# A search of point defects in crystals that contain carbon for a given change in volume per atom

Goal: a change in volume per atom of -0.903 %, within 0.090 %, among 10 point defects in crystals that contain carbon. Candidates are run singly with PBEsol in VASP.

Earlier calculations give the distance to the site's neighbours for each candidate:

```
candidate    crystal structure                      defect  mean distance to neighbours (Å)
Si4SnC5                    R3m                       20% N                           1.9099
Si4Ge3Sn2C3               Pmm2  Ga-doped, cell of 24 atoms                           2.3570
TiTaNbC3                 P-3m1                      25% Sc                           2.2811
Si2PbC3                   P3m1   P-doped, cell of 36 atoms                           1.8757
YNi2B2C                 I4/mmm                      10% Cu                           2.1349
Ti2C                  I4_1/amd   P-doped, cell of 24 atoms                           2.3074
WSiC2                     P3m1  Ta-doped, cell of 32 atoms                           2.1043
Ti3WC4                    R-3m                     8.33% V                           2.1149
ScTiC2                    R-3m                      25% Hf                           2.2703
Na4CaCS                  P-6m2  As-doped, cell of 28 atoms                           2.9047
```

The choice is guided by earlier results for point defects in crystals that contain carbon: where the distance to the site's neighbours is larger, the change in volume per atom is mostly larger as well. As-doped Na4CaCS is calculated first and gives 1.595 %. The value is too high. Ga-doped Si4Ge3Sn2C3, whose distance to the site's neighbours is smaller at 2.3570 Å, gives 0.181 %. Linear estimate: distance to the site's neighbours near 1.9371 Å. The nearest remaining candidate, Si4SnC5 with 20% N at 1.9099 Å, gives -0.929 %. The target is met within the tolerance, and this crystal ends the search.